At which pressure does Ga4In4Se7S (P3m1) reach a band gap of 0.627 eV, within 0.008 eV? This is determined by calculations with PBE+D3(BJ) in PySCF. Runs exist for 0, 2, 4 and 8 GPa only. Other settings are not covered.

A first calculation at 0 GPa gives 0.440 eV.
4 GPa is run second. The first run used an extreme setting and gave too low a value, which leaves only settings on one side. The value for 4 GPa is 0.612 eV.
The previous step was too small. Going further, to 8 GPa, gives 0.632 eV.
The result matches 0.627 eV within the tolerance. The search ends after three runs.
Interpolation between runs places exactly 0.627 eV at about 7.00 GPa.